# Searching crystals of four elements for a target effective hole mass

The search covers 12 crystals of four elements and seeks an effective hole mass of 4.62 mₑ, within 0.07 mₑ. The effective hole mass of each candidate is calculated separately with PBE+D3(BJ) in Quantum ESPRESSO 7.5.

Earlier calculations give the band gap of each candidate, listed in the following table.

| candidate | band gap (eV) |
|---|---|
| AgPH2O2 (C2/m) | 2.119 |
| Bi4S4I3Cl (Pm) | 1.534 |
| Al2AsPO8 (P222) | 3.564 |
| GaIn3Se3S (P3m1) | 0.458 |
| AlIn2B3N6 (P-6) | 2.054 |
| Sb2AsPO8 (Pm) | 3.150 |
| InB5Sb3N3 (C2) | 0.449 |
| Al4Te2SeS (P3m1) | 0.912 |
| Al8Te2Se3S3 (P3m1) | 0.422 |
| GaIn2Se2S (Cm) | 0.619 |
| Bi2SeSCl2 (Pmc2_1) | 1.698 |
| AlGa2In3Se6 (Cm) | 0.931 |

For crystals of four elements, earlier results indicate that the band gap and the effective hole mass mostly rise together: a larger band gap tends to accompany a larger effective hole mass. The choice of candidates follows this.

Starting with Al4Te2SeS, the effective hole mass is found to be 0.38 mₑ.

This result is too low, so the next candidate has a larger band gap: Al2AsPO8, with 3.564 eV. It gives 4.64 mₑ.

This crystal fulfils the condition, which concludes the search.